**Finding the biaxial strain in the (0001) plane at which WN (P6_3/mmc) reaches a given strain normal to the plane**

In this exercise, the biaxial strain in the (0001) plane is varied until the strain normal to the plane of WN (P6_3/mmc) equals 0.72 % within 0.20 %. The values are calculated with PBE using CP2K 2026.2. Only the settings -3, -1.5, +1.5 and +3 % may be used for runs. Intermediate values are not accessible.

At +3 %, the initial run gives −1.68 %. We know from physics that a crystal that is stretched in a plane usually gets thinner across it. With the present value too low, the appropriate next setting is +1.5 %, and the calculation there gives −0.83 %.

From a linear estimate based on the last two runs, the target should be reached at about −1.2 %. The run at −1.5 %, the nearest possible setting, gives 0.82 %. This lies within the tolerance of the target, and the search ends here after three runs.

The table that follows records each of the preceding runs, listed in the order in which they were carried out.

| strain (%) | normal strain (%) |
|---|---|
| 3 | −1.68 |
| 1.5 | −0.83 |
| −1.5 | 0.82 |